Among 9 crystals that contain barium, which reaches a formation energy of -3.24 eV/atom to within 0.07 eV/atom? VASP calculations with PBEsol, one candidate at a time, will tell.

Table: volume per atom of each candidate, from earlier calculations.

| candidate | volume per atom (Å³) |
|---|---|
| BaZrSe3 (P6_3/mmc) | 27.148 |
| Ba2LaRuO6 (R-3) | 15.434 |
| Ba2Cu2O3 (C2/m) | 20.491 |
| BaHfSe2 (R3m) | 33.805 |
| BaMnAsP (I4/mmm) | 22.154 |
| Ba2LaAg3O7 (Pmmm) | 15.530 |
| BaSrPb2O6 (Imm2) | 15.337 |
| Ba2SrTi3O9 (Cmmm) | 12.298 |
| Ba3Sr2CaO6 (P-62m) | 17.668 |

Guide for the choice: in earlier results for crystals that contain barium, the formation energy was mostly higher where the volume per atom was larger. BaSrPb2O6 comes first and gives -1.80 eV/atom. The value exceeds the target, so the next candidate has a smaller volume per atom. Ba2SrTi3O9, at 12.298 Å³, gives -3.27 eV/atom. This is the crystal that was looked for. Total: two runs.